### Search among crystals that contain phosphorus for a target transverse speed of sound

Among 12 crystals that contain phosphorus, the search looks for a transverse speed of sound of 3.277 km/s, allowing 0.070 km/s. Each candidate is calculated separately with PET-MAD-S 1.6 in UPET. The candidates and their known mean atomic masses:

| candidate | structure | mean atomic mass (u) |
|---|---|---|
| In2CuPS2 | I-4m2 | 65 |
| AlGa2P2N | Cm | 40 |
| GaBP2 | P3m1 | 36 |
| Lu4Bi3P | Pm-3m | 170 |
| SnP | rock salt | 75 |
| Zr2Ge2PI | P4mm | 81 |
| Ag4PbP10 | R3m | 63 |
| Al2GaIn2P5 | Cm | 51 |
| Al7Ga2As6P3 | Cm | 48 |
| Al2GaP3 | Imm2 | 36 |
| WMoP3N | Cm | 64 |
| TaVP2 | Pmm2 | 73 |

Among crystals that contain phosphorus, a higher mean atomic mass has mostly gone with a lower transverse speed of sound in earlier results. The search uses this as a guide.

First, Zr2Ge2PI is calculated. Result: 2.455 km/s.

Below target, so the next candidate is Al7Ga2As6P3, with a lower mean atomic mass of 48 u. It gives 3.395 km/s.

A straight line through the two latest results gives a mean atomic mass of about 52 u. Al2GaIn2P5 comes nearest with 51 u, and its result is 3.244 km/s.

With this result inside the tolerance, the crystal is identified and the search is complete after three runs.